Finding the strain along [1-100] under uniaxial stress that gives CdTe (wurtzite) the volume per atom we want

We run VASP with PBEsol on CdTe (wurtzite) and change the strain along [1-100] under uniaxial stress until the volume per atom lands on 34.150 Å³, within 0.010 Å³. Here the calculations cover -1, -0.5, 0, +0.5 and +1 % and no other settings.

We begin with 0 %, which gives 34.232 Å³. Right now we are too high. Here the physics helps: stretching a crystal usually gives it more volume. That points us to -1 %, which gives 34.117 Å³.

A straight line through the last two runs hits the target at about -0.71 %. The nearest setting we can use is -0.5 %, and it gives 34.172 Å³. The results for the neighbouring settings -1 % and -0.5 % straddle 34.150 Å³, but neither comes within the tolerance. -0.5 % is the closer of the two and gives 34.172 Å³. Joining the two results with a straight line, we reach 34.150 Å³ at about -0.70 %.

Here are all the runs we just went through, in the order we made them.

| strain (%) | volume per atom (Å³) |
|---|---|
| 0 | 34.232 |
| -1 | 34.117 |
| -0.5 | 34.172 |